Among 12 films that contain aluminium, which one has a density of states near the Fermi level of 1.436 states/eV per atom (within 0.040 states/eV per atom)? We compute candidates singly with r2SCAN in GPAW. Earlier calculations supply the mean nearest-neighbour distance for all candidates. We list them in the table below.

| candidate | crystal structure | film | mean nearest-neighbour distance (Å) |
|---|---|---|---|
| Al4CuRu(11-20) | R-3m | 8.1 Å | 2.4574 |
| NaAlGe(100) | P4/nmm | 6.2 Å | 2.7350 |
| AlB2(10-11) | – | 10 Å, Al at the surface | 1.8961 |
| NaAlSi(100) | P4/nmm | 10.3 Å | 2.7094 |
| TaNb2Al9(001) | Immm | 5.7 Å | 2.7008 |
| TiAl(101) | P4/mmm | 6.9 Å | 2.7660 |
| Zr3Al(0001) | P6_3/mmc | 10.0 Å | 2.9818 |
| Al2Au(111) | antifluorite | 3.5 Å | 2.5150 |
| Ti2AlCu(110) | Pmmm | 9.2 Å | 2.6561 |
| AlMoB(001) | Cmcm | 4.6 Å | 2.1359 |
| Al2Pd(311) | antifluorite | 5.3 Å | 2.4801 |
| Al3In2B10(10-11) | – | 10 Å, In at the surface | 1.9139 |

Earlier results on films that contain aluminium guide the search. In that group, crystals whose mean nearest-neighbour distance is larger mostly have a higher density of states near the Fermi level.

The search begins with Al3In2B10(10-11) and obtains 0.137 states/eV per atom.

Since the value is too low, we choose Zr3Al(0001), with a larger mean nearest-neighbour distance of 2.9818 Å, and obtain 1.415 states/eV per atom.

The result satisfies the target 1.436 states/eV per atom, so the search ends here. It takes two runs.